Screening crystals that contain aluminium for a crystal with a given shear modulus

Which of 12 crystals that contain aluminium has a shear modulus of 126.2 GPa, within 4.0 GPa? We answer this by calculating candidates one by one with PBE in CP2K 2026.2.

For each candidate the formation energy is already known from earlier calculations. These values are collected below.

```
candidate,structure,formation energy (eV/atom)
AlBO3,R-3c,-2.6731
AlInSbP,R3m,-0.2536
Al2GaP3,Imm2,-0.5932
Al3Ga2InP6,P31m,-0.5095
LaAlO3,R-3c,-3.2439
AlBSbAs,R3m,0.0452
Al2GaInSb2As2,Fmm2,-0.2528
Y2ScAlN4,I4/mmm,-1.4346
AlGa,R-3m,0.0402
Al4P3N,P-43m,-0.6728
AlNi2W,Heusler,-0.1598
AlSb,Cmcm,0.0625
```

For crystals that contain aluminium, a higher formation energy mostly goes with a lower shear modulus, as earlier results show. We use this to choose among the candidates.

The first candidate is AlBSbAs, and its shear modulus comes out as 53.8 GPa.

The value lies below the target, so the next candidate should have a lower formation energy. We choose AlBO3 (-2.6731 eV/atom) and obtain 135.2 GPa.

Being above the target, this points to a higher formation energy, so we try Y2ScAlN4 at -1.4346 eV/atom. It yields 128.1 GPa.

This crystal is the one we were looking for, found after three runs.